### Setting biaxial strain in the (11-20) plane for a target mean nearest-neighbour distance in GaInSb2 (R3m)

The question is at which biaxial strain in the (11-20) plane the mean nearest-neighbour distance of GaInSb2 (R3m) reaches 2.7131 Å, within 0.0030 Å. Calculations with PET-OMat-S in UPET answer it. Runs are available only at the following settings: -2, -1, 0, +1 and +2 %.

A first calculation at 0 % yields 2.7411 Å.

The value so far is too high. It is known that stretching a crystal usually moves its atoms apart. The next setting is chosen on the side this points to. That setting is -1 %. It gives 2.7238 Å.

The last two runs define a straight line. It meets the target at about -1.6 %. At -2 %, the nearest setting, the value is 2.7071 Å.

The settings -2 % and -1 % are neighbours among those available. The target of 2.7131 Å lies between their results. Neither result is within the tolerance. The closer of the two is -2 %, with 2.7071 Å. A straight line between the two results reaches the target at about -1.6 %.